Selection of a crystal by density from crystals that contain nitrogen

The question is which of 14 crystals that contain nitrogen has a density of 4.681 g/cm³, within 0.200 g/cm³. The density is calculated with PET-OMat-S in UPET 0.3.1, one candidate at a time. The mean atomic mass of each candidate is already known and is listed in the following table.

| candidate | structure | mean atomic mass (u) |
|---|---|---|
| ZrWN2 | Pmm2 | 76 |
| Al3BN4 | P3m1 | 18 |
| TaNbVN3 | P3 | 61 |
| ZnInSiN3 | Cc | 42 |
| B3As3N8 | Pm | 26 |
| CaMg2CdI2N2 | Cmm2 | 60 |
| In6Sb2As2PN | Cm | 94 |
| YSc2GaN4 | Pmmm | 38 |
| Ca6PbBiN2 | Fm-3m | 68 |
| Mo3N2 | R3m | 63 |
| Ti4AlN3 | P6_3/mmc | 33 |
| Sr3Zr3In2N2 | P-4m2 | 79 |
| GaInN2 | Cm | 53 |
| Ti5MoN6 | C2/m | 35 |

Earlier results for crystals that contain nitrogen show that those with a higher mean atomic mass mostly have a higher density, and this trend guided the choice.

The initial candidate, ZnInSiN3, has a calculated density of 5.684 g/cm³. As the value is above the target, Ti4AlN3 is chosen next for its lower mean atomic mass of 33 u, and it gives 4.731 g/cm³. Its result meets the target of 4.681 g/cm³ within the tolerance, which identifies it as the crystal sought.